# Biaxial strain in the (001) plane required for a specified volume per atom in YSc2AlN4 (I-4m2)

For YSc2AlN4 (I-4m2), the biaxial strain in the (001) plane is varied until the volume per atom equals 11.23 Å³ within 0.03 Å³. Each run is a PBEsol calculation in VASP. Only the settings -1.5, -0.75, 0, +0.75 and +1.5 % can be run.

The search starts at 0 %, which gives 11.49 Å³.
Stretching a crystal usually gives it more volume. With the value too high, this points to -0.75 % as the next setting. Result: 11.37 Å³.
A straight line through the last two runs reaches the target at about -1.62 %. The nearest available setting is -1.5 %, which gives 11.24 Å³.
This satisfies the tolerance, so no further runs are needed. Total: three runs.